The question is which of 8 crystals of space group P6_3/mmc has a density equal to 1.916 g/cm³ to within 0.200 g/cm³. Candidates are calculated one after another with LDA, using the unnamed plane-wave code.

Known values of mean atomic mass for all candidates:

```
candidate	mean atomic mass (u)
Sr	88
Te	128
Be	9
As	75
WS2	83
SrO	52
Ti3Al	43
La	139
```

Earlier results for crystals of space group P6_3/mmc show that those with a higher mean atomic mass mostly have a higher density. This guides the choice of candidates.

The search begins with La, which gives 7.150 g/cm³. Since the value exceeds the target, the search moves to a lower mean atomic mass. Ti3Al, at 43 u, gives 4.542 g/cm³. Above target. Selecting a lower mean atomic mass: Be, mean atomic mass 9 u, result 1.985 g/cm³. The value lies within the tolerance around the target of 1.916 g/cm³, so this crystal is the one sought.